## Screening crystals of space group P-3m1 that contain selenium for a target maximum zone-centre phonon frequency without LO shift

The workflow calculates the maximum zone-centre phonon frequency without LO shift of 14 crystals of space group P-3m1 that contain selenium, one at a time. It stops when a result lies within 10.00 cm⁻¹ of 297.24 cm⁻¹. The calculations use PET-OMat-S in UPET. The mean atomic mass of every candidate is already known and is listed below.

```
candidate	mean atomic mass (u)
Ni2HgSe3	92.48
Ba3SeS2	92.51
Au2Ge2Se5	103.78
Hg2SnTe2Se	142.34
La2SeO2	77.76
Gd2SeO2	85.09
ZnHg2TeSe2	125.35
Mg2ZnTeSe2	66.59
Fe2TeSe	79.57
Mg2GeSe3	59.69
MgZn2Se2S	57.51
MnCrSe2	66.22
Ca3SeS2	43.89
Sr3SeS2	67.66
```

The choice of candidates is guided by earlier results for crystals of space group P-3m1 that contain selenium. In these, the maximum zone-centre phonon frequency without LO shift is mostly lower when the mean atomic mass is higher.

The search begins with ZnHg2TeSe2, which gives a maximum zone-centre phonon frequency without LO shift of 132.28 cm⁻¹. Since the value is too low, the next crystal needs a lower mean atomic mass. Sr3SeS2 has a mean atomic mass of 67.66 u. Its calculated value is 247.24 cm⁻¹. This result is too low. The next candidate therefore has a lower mean atomic mass. It is MgZn2Se2S, with a mean atomic mass of 57.51 u. Its result is 285.19 cm⁻¹. The target is higher than this result. The next choice is Ca3SeS2, whose mean atomic mass is lower, at 43.89 u. It gives 296.97 cm⁻¹. This crystal is the one that was looked for. The search ends here.